The target is a minimum direct gap of 5.404 eV, within 0.200 eV, among 15 crystals that contain nitrogen. Each candidate is calculated in turn with PBE+D3(BJ), using Quantum ESPRESSO. Structural relaxation preceded these calculations and was done with PBE. For every candidate the mean atomic mass is already available:

| candidate | structure | mean atomic mass (u) |
|---|---|---|
| Al5P4N | Imm2 | 27.28 |
| AlGa2N3 | Cc | 34.74 |
| AlB3N4 | R3m | 14.43 |
| MgGeN2 | R3m | 31.24 |
| LiMgN | half-Heusler | 15.08 |
| MgSiN2 | R-3m | 20.10 |
| AlB2N3 | Cmc2_1 | 15.10 |
| Al2GaN3 | Immm | 27.62 |
| Li3NO4 | Pnma | 12.35 |
| Si3N4 | Fd-3m | 20.04 |
| Ga2InN3 | Cm | 49.38 |
| AlN | wurtzite | 20.49 |
| AlB2N3 | I-4m2 | 15.10 |
| KNO3 | R3m | 20.22 |
| GaN | NiAs type | 41.87 |

In earlier results for crystals that contain nitrogen, crystals whose mean atomic mass is higher mostly had a smaller minimum direct gap. The search follows this rule within the family. For Al5P4N, the first candidate, the calculation gives 0.610 eV. The value is below the target. A candidate with a lower mean atomic mass, Li3NO4 at 12.35 u, gives 5.395 eV. Here the crystal that was looked for is found, and no further candidates are needed.